Which of the 10 crystals that contain gallium has a band gap of 0.68 eV? A result within 0.05 eV is accepted, and the band gap is obtained for each candidate separately from SCAN calculations in VASP. Prior to these calculations, each crystal structure was relaxed with r2SCAN.

For all candidates, the mean atomic mass is known in advance. The values are as follows.

| candidate | mean atomic mass (u) |
|---|---|
| Ga3AlAs4 (P3m1) | 67 |
| GaIn2As2P5 (R3m) | 60 |
| GaIn4Sb4As (Imm2) | 109 |
| AlGa2AsN2 (C222_1) | 45 |
| CsRbGa2S4 (C2) | 61 |
| GaAs (zinc blende) | 72 |
| Ga6Sb2P3N (P3m1) | 64 |
| Ga2SbAs (R3m) | 84 |
| AlGa5As2P4 (P3m1) | 54 |
| Ga2InSb3 (Imm2) | 103 |

Earlier results for crystals that contain gallium show that those with a higher mean atomic mass mostly have a smaller band gap. This is used to guide the choice of the next candidate.

1. The first candidate chosen is Ga6Sb2P3N. Its band gap is calculated as 0.00 eV.
2. This is too low, so a crystal with a lower mean atomic mass is taken next: AlGa2AsN2, whose mean atomic mass is 45 u. It gives 1.24 eV.
3. The linear estimate from the last two results is a mean atomic mass of about 54 u. Since AlGa5As2P4, at 54 u, is the closest candidate remaining, it is calculated next, giving 0.69 eV.

The search is concluded here, as this crystal gives the required value.